## Selection of a crystal with a chosen band gap from crystals that contain hafnium

This search runs through 14 crystals that contain hafnium to find a band gap of 4.62 eV, allowing 0.08 eV. Calculations with HSE06@PBE in GPAW are done for one crystal at a time. The geometries come from an earlier relaxation with PBE. The candidates and their known mean atomic masses are listed here.

```
candidate,structure,mean atomic mass (u)
BaHf2PbO6,I-42m,79.75
SrCaHf2O4F4,Pm,52.06
Zr3HfO8,Pmm2,48.35
ZrHfGeSnO6,R3m,55.70
Hf3SnO8,C2/m,65.18
Ba3Zr2HfO9,P4/mmm,61.13
HfSi2SnO8,P1,40.11
Ba2HfO4,I4/mmm,73.88
Sr2ZrHfO6,I4/m,54.09
HfSi3O8,P2,32.56
HfAg2WS6,R3,77.04
ZrHfSiGeO8,Pm,41.54
Li2HfO3,C2/c,40.06
ZrHf3O8,P-42m,62.89
```

Previous results for crystals that contain hafnium relate the two properties. Those with a higher mean atomic mass mostly have a smaller band gap, and this directs the choice. The first candidate is ZrHf3O8. Its band gap comes out as 6.38 eV. The result exceeds the target. The next candidate should have a higher mean atomic mass, and BaHf2PbO6, at 79.75 u, is chosen. It yields 4.63 eV. This crystal is the one sought, and the search ends.